Tuning the volume per atom of NaBi (P4/mmm) by pressure

Which pressure gives NaBi (P4/mmm) a volume per atom of 27.38 Å³ within 0.06 Å³? Calculations with PBEsol in VASP 6.6.1 answer this. The accessible settings are limited to 0, 0.5, 1 and 1.5 GPa.

The first run, at 0 GPa, gives 27.79 Å³.

The current value is too high. It is known that pressure lowers the volume per atom. Accordingly, 0.5 GPa comes next and yields 27.37 Å³. This is within the tolerance, so the search ends after two runs.